This search looked for a band gap of 4.769 eV, within 0.090 eV, among 8 crystals of four elements. The band gap was computed candidate by candidate with HSE06 in the unnamed plane-wave code.

Known values of the mean atomic mass for the candidates were as follows.

| candidate | structure | mean atomic mass (u) |
|---|---|---|
| BaZrAl2O6 | R32 | 38 |
| BaHfAl2O6 | R32 | 47 |
| ScAlGa2O6 | C2/m | 31 |
| CaZrAl2O6 | R32 | 28 |
| SnPb4TeSe4 | R3m | 139 |
| BaTiAl2O6 | R32 | 34 |
| ScGaB2O6 | R-3 | 23 |
| SrZrAl2O6 | R32 | 33 |

Earlier results for crystals of four elements showed that those with a higher mean atomic mass mostly had a smaller band gap. This trend guided the choice of candidates.

Candidate 1, SnPb4TeSe4, gave a band gap of 0.627 eV.

Since the value fell short of the target, BaHfAl2O6 was chosen for its lower mean atomic mass of 47 u. Its result was 4.791 eV.

This crystal met the target, so the search stopped here.